## Finding the biaxial strain in the (0001) plane that gives SiGe (P-6m2) a target mean nearest-neighbour distance

Runs with LDA in CP2K 2026.2 are used to find the biaxial strain in the (0001) plane at which the mean nearest-neighbour distance of SiGe (P-6m2) equals 2.3671 Å within 0.0020 Å. Calculations are available only at the following settings: 0, +1.2, +2.4 and +3.6 %.

A first calculation at +3.6 % yields 2.3915 Å.

So far the result is too high. It is known that stretching a crystal usually moves its atoms apart. The search therefore continues with +1.2 % and obtains 2.3677 Å.

Here the result meets the tolerance, and the search ends.